The task is to find which of 16 crystals that contain oxygen has a volume per atom of 10.137 Å³, within 0.300 Å³. The volume per atom is calculated for one candidate at a time, with PET-OMat-S in UPET 0.3.1.

The mean atomic mass of every candidate is already known. It is listed below.

```
candidate            structure  mean atomic mass (u)
Si3SnO8                   Cmmm                 27.58
Al2NiO4                 spinel                 25.24
InCuC2O6                   R-3                 29.84
LaScO3        cubic perovskite                 46.37
LaPO4                   P6_222                 38.98
In2MoO6                  P-31m                 46.84
LiTiC2O6                   R32                 17.48
LaScO3                   P-6m2                 46.37
Li2V3MnO8                  R3m                 24.97
VCu4O4                     I-4                 41.01
Li2AgAuPd2O4              Pmm2                 59.56
Na2CuO2                   Immm                 28.30
EuMnO2                    R-3m                 59.72
MnO2                    rutile                 28.98
Zn4SiSnO8                F-43m                 38.31
SrLaFeO4                  Cmcm                 49.48
```

Earlier results cover crystals that contain oxygen. In them, a larger volume per atom usually accompanies a higher mean atomic mass. That trend guides which candidate comes next.

The opening candidate is LaScO3 (P-6m2), with a result of 18.854 Å³.

This lies above the target. The search moves to a lower mean atomic mass. The candidate is LiTiC2O6 (17.48 u), and it gives 10.252 Å³.

This is the crystal sought. The search is complete.